We want to find the pressure at which the lattice parameter a of Al4GaP5 (Imm2) comes to 3.876 Å, to within 0.001 Å, using PBE calculations in CP2K. The available settings are 0, 0.5, 1 and 1.5 GPa, and any answer must come from this list.

The first run, at 0 GPa, gives 3.899 Å.
Our current value was too high. Physics helps here: pressure usually shortens the lattice parameters. That fixes the side of the next setting, 0.5 GPa, and the run there gave 3.891 Å.
A linear estimate from the two most recent runs gives about 1.44 GPa. The nearest available setting is 1.5 GPa, which yields 3.876 Å.
We stop here. At 1.5 GPa the result is 3.876 Å, close enough to 3.876 Å, and three runs were needed.